The task is to find the strain along [11-20] under uniaxial stress at which AlGa2SbAs2 (P3m1) has a volume per atom of 24.789 Å³, within 0.009 Å³. I use PBEsol in the unnamed plane-wave code for the calculations. Runs are available at 0, +0.5, +1 and +1.5 % and at no other setting.

I start at 0 % and get 24.674 Å³. With the value too low, I look at what we know: stretching a crystal usually gives it more volume. This points me to +1 %, and that run gives 24.790 Å³. That is close enough to 24.789 Å³, and the search ends.